I am looking for the pressure at which the density of CaTiO3 (cubic perovskite) comes to 4.09 g/cm³ (within 0.01 g/cm³), using PBEsol in VASP. Runs are possible only at 0, 1.5, 3 and 6 GPa, so the answer has to come from these settings.

I started at 3 GPa, which gives 4.03 g/cm³. The value so far was too low. Since pressure raises the density, I moved to 6 GPa, on the side this points to, and obtained 4.09 g/cm³. This is within the tolerance, so I stopped the search after two runs.